**Finding the pressure that gives BaSrCoNiO5 (Pmmm) the wanted volume per atom**

In this exercise, the pressure is varied until the volume per atom of BaSrCoNiO5 (Pmmm) lies within 0.04 Å³ of 13.23 Å³. The volume per atom is calculated with PET-OMat-S in UPET. You may choose from 0, 2, 4, 6 and 8 GPa, and no other settings are possible.

We start at 0 GPa and obtain 13.50 Å³. So far the result is too high, and it is known that pressure lowers the volume per atom. The search therefore continues with 4 GPa and obtains 13.01 Å³. Taking a straight line through the last two points, the target falls at about 2.2 GPa. Running at the nearest setting, 2 GPa, gives 13.24 Å³. With this, the result is within the tolerance and we stop after three runs.

Below, each run appears in the order it was made.

| pressure (GPa) | volume per atom (Å³) |
|---|---|
| 0 | 13.50 |
| 4 | 13.01 |
| 2 | 13.24 |